The lattice parameter a of NbMoN2 (P-3m1) should come to 2.852 Å, within 0.002 Å. The question is which pressure achieves this. Runs with PBEsol in VASP 6.6.1 are used to find out. Settings are fixed in advance. They are 0, 5, 10 and 15 GPa, and runs are possible at these only.

The first run is at 0 GPa. It gives 2.868 Å. The value so far is too high. It is known that pressure usually shortens the lattice parameters. The next setting is therefore 10 GPa. It gives 2.839 Å. A linear estimate from the last two runs points to about 5.5 GPa. The closest setting that can be used is 5 GPa. The result there is 2.853 Å. The target is met. The search ends here, after three runs.